For Ti2SiGe (Pmmm), we look for the biaxial strain in the (001) plane at which the Fermi velocity comes to 3.72 ×10⁵ m/s, allowing 0.01 ×10⁵ m/s either way. We use TPSS in VASP 6.6.1 for each calculation. The crystal structures themselves come from an earlier relaxation with PBEsol, a separate method. For this question, the runs are limited to -1.5, -1, -0.5 and 0 %. Other settings cannot be computed here.

At 0 %, the first calculation gives 3.88 ×10⁵ m/s. Here is what we know so far: the first run used the end of the range, and its value is too high. The remaining settings all lie on one side of it. Trying −0.5 % next, we get 3.79 ×10⁵ m/s.

Following a straight line through the last two runs, the target should be at about −0.89 %. So we try −1 %, the nearest available setting, and get 3.72 ×10⁵ m/s. Good, that lies within the tolerance of the target value. The search ends here.